**Matching a target minimum direct gap within a set of films with (001) faces**

Which of 15 films with (001) faces has a minimum direct gap of 3.15 eV, within 0.30 eV? To answer this, we run r2SCAN calculations in VASP 6.6.1, one candidate at a time.

The table below lists the mean nearest-neighbour distance for each candidate, taken from earlier calculations.

| candidate | crystal structure | film | mean nearest-neighbour distance (Å) |
|---|---|---|---|
| RuSe2(001) | Pa-3 | 6.0 Å | 2.40 |
| CsI3(001) | Pnma | 5.2 Å | 3.16 |
| ScNbO4(001) | P2/c | 7.6 Å | 1.92 |
| Ba2PdO3(001) | Immm | 19.8 Å | 2.26 |
| NaBF4(001) | Cmcm | 10.4 Å | 1.55 |
| TaInO4(001) | P2/c | 5.2 Å | 1.91 |
| LaAs(001) | rock salt | 9.3 Å | 3.04 |
| NaMgF3(001) | Pnma | 5.3 Å | 1.99 |
| Na4ZnCdS4(001) | I222 | 16.3 Å | 2.55 |
| CsReO4(001) | I4_1/amd | 14.7 Å | 1.96 |
| MgSe(001) | rock salt | 16.3 Å | 2.69 |
| MoO2(001) | Fd-3m | 8.1 Å | 1.94 |
| YAsO4(001) | I4_1/a | 8.4 Å | 1.80 |
| ZnF2(001) | rutile | 4.7 Å | 1.88 |
| InCl(001) | Cmcm | 6.7 Å | 2.78 |

Earlier results show a trend for films with (001) faces. When their mean nearest-neighbour distance is larger, their minimum direct gap is mostly smaller, so I let this guide the choice. Our first calculation treats NaBF4(001) and gives a minimum direct gap of 9.16 eV. To bring the result down, we look for a crystal with a larger mean nearest-neighbour distance. InCl(001), at 2.78 Å, gives 2.41 eV. A linear estimate from the last two results points to a mean nearest-neighbour distance of about 2.65 Å. MgSe(001) comes closest among those left, with 2.69 Å, and gives 2.76 eV. To raise the result, we look for a crystal with a smaller mean nearest-neighbour distance. Na4ZnCdS4(001), at 2.55 Å, gives 2.75 eV. Instead of approaching the target, the result for Na4ZnCdS4(001) moves away from it. So the mean nearest-neighbour distance is only part of the picture, and we carry on. Since the last value is too low, the next candidate is RuSe2(001), with a smaller mean nearest-neighbour distance of 2.40 Å. We obtain 0.77 eV. Against the rule of thumb, RuSe2(001) takes us further from the target. The mean nearest-neighbour distance alone does not decide the outcome, and we go on. Since the last value is too low, the next candidate is ScNbO4(001), with a smaller mean nearest-neighbour distance of 1.92 Å. We obtain 3.19 eV. The search stops here, after six runs, because this crystal meets the target closely enough.